At which pressure does the density of WS2 (2H-MoS2 type) come to 9.46 g/cm³, within 0.07 g/cm³? Runs with PBEsol in the unnamed plane-wave code were made to find out. Only the settings -2, -1, 0, 0.3, 0.9, 1.8, 2.1, 4.2, 4.5, 9, 15, 18, 22.5, 30, 45 and 60 GPa were available for the runs.

A first run at 60 GPa gave 11.40 g/cm³. The result up to this point was too high, and pressure raises the density. The search therefore went on with 9 GPa, which gave 9.09 g/cm³. The last two runs, joined by a straight line, met the target near 17.17 GPa. The next run used 18 GPa, as near as was available, and gave 9.63 g/cm³. A straight line through the last two runs reached the target at about 15.17 GPa. The nearest setting available, 15 GPa, gave 9.46 g/cm³. This was close enough to 9.46 g/cm³, and the search was closed after four runs.